### Cu3Au3Sn2 (Amm2): the strain along [010] under uniaxial stress needed for a wanted mean nearest-neighbour distance

The aim is to find the strain along [010] under uniaxial stress at which Cu3Au3Sn2 (Amm2) has a mean nearest-neighbour distance of 2.6612 Å, to within 0.0010 Å. I use r2SCAN in VASP. The settings I can compute are limited to -4.5, -3, -1.5 and 0 %.

Run one, at 0 %: 2.6529 Å. My first run used the setting at one end of the range, and its result came out too low. That leaves only settings on one side, so I ran -3 % next, which gives 2.6640 Å. Runs at -3 % and 0 % enclose the target, so I go to -1.5 %. It gives 2.6582 Å. The search ends without a match. Results for -3 % and -1.5 %, adjacent settings, fall on either side of 2.6612 Å, and both are outside the tolerance. -3 % comes closest at 2.6640 Å. Interpolating linearly between them, I estimate the target setting at about -2.3 %.

The table below lists every run described above, in the order I made them.

| strain (%) | mean nearest-neighbour distance (Å) |
|---|---|
| 0 | 2.6529 |
| -3 | 2.6640 |
| -1.5 | 2.6582 |